The target is an ionisation energy of 4.589 eV, within 0.060 eV, and the candidates are 11 films that contain selenium. Calculations with PBE in GPAW 26.7.0 are run for one candidate after another.

Before the search begins, the band gap of each candidate is taken from earlier calculations and listed in the table that follows.

```
candidate         crystal structure                     film  band gap (eV)
Hf5Se2O8(001)                     –  13 Å, Se at the surface            2.2
Pb5Se2S3(010)                  Immm                    9.2 Å            0.9
Cd4PbSe5(100)                  Imm2                    6.6 Å            1.3
Zn2CdSeS2(100)                 Imm2                    4.0 Å            2.3
Pb3TeSe2(100)                  Immm                    8.9 Å            0.8
Sc2GeTe2Se2(100)               Imm2                    8.5 Å            0.6
Ga4Se5S(010)                      –   12 Å, S at the surface            1.3
Si2SeC2O7(010)                    –   8 Å, Se at the surface            2.3
CdHgSeS(11-20)                    –    9 Å, S at the surface            1.2
Rb2Se(111)             antifluorite                   18.4 Å            1.7
MgCdSeS(11-20)                 P3m1                    8.4 Å            2.1
```

Among films that contain selenium, a larger band gap has mostly gone with a higher ionisation energy in earlier results. This trend guides the choice of candidates.

Starting with CdHgSeS(11-20), the calculated ionisation energy is 5.738 eV. Since the value is too high, a candidate with a smaller band gap is chosen next. This is Pb3TeSe2(100), whose band gap is 0.8 eV, and its result is 4.599 eV. With this result inside the tolerance, the crystal is identified, and the workflow stops after two runs.